**Setting the biaxial strain in the (010) plane to reach a chosen in-plane stress in Cu5AgSn2 (Pm)**

The aim is to find the biaxial strain in the (010) plane that gives Cu5AgSn2 (Pm) an in-plane stress of −3.026 GPa, to within 0.300 GPa. We run calculations with PET-MAD-S 1.6 in UPET 0.3.1 to find it. The runs are limited to -2, -1, +1 and +2 %.

At +1 %, the first run gives 1.293 GPa.

The value so far is too high. We know that more stretching needs more tensile stress. So the next run used −2 %. It gave −2.920 GPa. That is close enough to the target of −3.026 GPa. The search stops here.